Adjusting the strain along [001] under uniaxial stress to reach a set volume per atom in Pt2MoSi3 (Pmc2_1)

At which strain along [001] under uniaxial stress does the volume per atom of Pt2MoSi3 (Pmc2_1) come to 14.393 Å³, within 0.005 Å³? This was determined from PBEsol calculations performed in Quantum ESPRESSO. Runs are available at -1.5, -1, -0.5 and 0 % and at no other settings.

At 0 %, the initial run gave a value of 14.503 Å³. The current result was too high, and given that stretching a crystal usually gives it more volume, the appropriate next setting was -1 %. This run returned 14.432 Å³. The last two results, joined by a straight line, point to about -1.55 %. A calculation at the nearest available setting, -1.5 %, gave 14.396 Å³. The result is within the tolerance, and no further runs were needed. In total the search took three runs.